Among 16 crystals of space group P4/mmm, one with a maximum zone-centre phonon frequency without LO shift of 693.3 cm⁻¹ is sought, within 20.0 cm⁻¹. The maximum zone-centre phonon frequency without LO shift comes from PBEsol runs in VASP, one candidate after the other.

Known values of the volume per atom, from earlier calculations:

| candidate | volume per atom (Å³) |
|---|---|
| NbInSn2O6 | 13.6 |
| BaCaPb2O6 | 15.3 |
| Ta3Nb | 17.6 |
| AgHg2N | 24.3 |
| LaSc | 28.7 |
| HfNbSn2O6 | 13.4 |
| CsKF2 | 23.3 |
| Zr2CuPt | 17.5 |
| GdYN2 | 14.6 |
| Na2NbSbO6 | 12.2 |
| SrCa2AsN | 22.6 |
| NbVMo2 | 15.2 |
| Al3Ni2Ru | 12.3 |
| Ti2ZnPd | 15.1 |
| TiIr2W | 14.7 |
| ZnAl7 | 16.0 |

The choice is guided by earlier results for crystals of space group P4/mmm: where the volume per atom is larger, the maximum zone-centre phonon frequency without LO shift is mostly lower.

Starting with Ti2ZnPd gives 256.1 cm⁻¹.

The last result is too low. A smaller volume per atom points to Na2NbSbO6 (12.2 Å³), which gives 866.2 cm⁻¹.

Linear estimate: a volume per atom of about 13.0 Å³. Nearest remaining candidate: HfNbSn2O6, at 13.4 Å³. Result: 705.7 cm⁻¹.

This is the crystal that was looked for, so the search ends.